The maximum zone-centre phonon frequency without LO shift across crystals of space group P6_3/mmc and the search for a target value

Which of 12 crystals of space group P6_3/mmc reaches a maximum zone-centre phonon frequency without LO shift of 641.39 cm⁻¹ within 5.00 cm⁻¹? We answer this by calculating each candidate in turn with PBE in the unnamed plane-wave code.

Earlier calculations give the mean nearest-neighbour distance of each candidate, as the table lists.

<table>
<tr><th>candidate</th><th>mean nearest-neighbour distance (Å)</th></tr>
<tr><td>WMoN2</td><td>2.177</td></tr>
<tr><td>AlW3C2</td><td>2.244</td></tr>
<tr><td>ScAgO2</td><td>2.100</td></tr>
<tr><td>TaC</td><td>2.144</td></tr>
<tr><td>Zr2SnC</td><td>2.515</td></tr>
<tr><td>AlW2N</td><td>2.341</td></tr>
<tr><td>Hf4AlN3</td><td>2.339</td></tr>
<tr><td>ScTl3C3</td><td>2.374</td></tr>
<tr><td>NbVN2</td><td>2.118</td></tr>
<tr><td>Hf2SnC</td><td>2.485</td></tr>
<tr><td>Li2AuP</td><td>2.528</td></tr>
<tr><td>Ta3C2</td><td>2.177</td></tr>
</table>

Earlier results for crystals of space group P6_3/mmc show that those with a larger mean nearest-neighbour distance mostly have a lower maximum zone-centre phonon frequency without LO shift. This guides the choice of candidates.

The search starts with TaC and yields 694.12 cm⁻¹. Too high. The next candidate, AlW3C2, has a larger mean nearest-neighbour distance (2.244 Å) and yields 640.25 cm⁻¹. This crystal meets 641.39 cm⁻¹, and the search concludes.